### Search over biaxial strain in the (0001) plane for a target band gap of Lu4Ti3O12 (R-3)

A search was made for the biaxial strain in the (0001) plane that brought the band gap of Lu4Ti3O12 (R-3) to 3.237 eV, within 0.040 eV, using calculations with r2SCAN in VASP. No settings other than -3, -2, -1 and 0 % could be used for the runs.

The search began at -1 %, where the result was 3.304 eV.

Being too high, the result called for a second run, since one run alone did not indicate the direction. At -3 %, the value was 3.549 eV.

A straight line through the last two results reached the target at about -0.5 %. The nearest available setting was 0 %, which gave 3.126 eV.

No available setting met the tolerance. The target, 3.237 eV, fell between the results at -1 % and 0 %, and of these -1 % came nearest, giving 3.304 eV. Linear interpolation between them suggested a setting of about -0.6 %.